## Adjusting biaxial strain in the (010) plane to reach a chosen mean nearest-neighbour distance in Ga2In2SbP3 (Amm2)

The question was at which biaxial strain in the (010) plane the mean nearest-neighbour distance of Ga2In2SbP3 (Amm2) came to 2.5105 Å, within 0.0010 Å. This was answered by MACE-MPA-0 calculations in MACE 0.3.16. Settings available for the runs: 0, +1, +2 and +3 %. Nothing in between could be run.

The series began at 0 %, with a result of 2.5011 Å. Result too low. Because stretching a crystal usually moves its atoms apart, the search moved to +1 %, which returned 2.5101 Å. The result lay within the tolerance, so the search stopped there.